The aim is to identify, from 13 crystals that contain niobium, a crystal whose shear modulus equals 150.1 GPa with a tolerance of 4.0 GPa. Candidates are calculated one after another with PET-OMAD-S in UPET 0.3.1.

The candidates are listed below together with their formation energy, as obtained in earlier calculations.

```
candidate	structure	formation energy (eV/atom)
TiTa2Nb2C5	Cm	-0.750
ZrNbPd2Si4	Pm	-0.550
Hf4NbC3N2	Imm2	-1.358
NbAl3	I4/mmm	-0.417
Nb5C2N3	Immm	-0.987
TaNbP2	P4/mmm	-0.589
Ta3Nb3Al2	R32	-0.152
Nb3BC	Pmc2_1	-0.519
ZrNbB4	P6/mmm	-0.946
Nb3C2	P4/mbm	-0.303
Ta2Nb3WC6	C2/m	-0.516
Nb3CN2	P6_322	-1.113
TiNbCN	P4/mmm	-1.184
```

In the case of crystals that contain niobium, earlier work shows that a higher formation energy is largely associated with a lower shear modulus, and the search is steered accordingly.

1. The first candidate, Ta3Nb3Al2, gives a shear modulus of 56.6 GPa.
2. Since the result lies below the target, the next candidate should have a lower formation energy. The choice is TiTa2Nb2C5 (-0.750 eV/atom), giving 152.8 GPa.

This crystal therefore meets the criterion of 150.1 GPa, and the search concludes after two runs.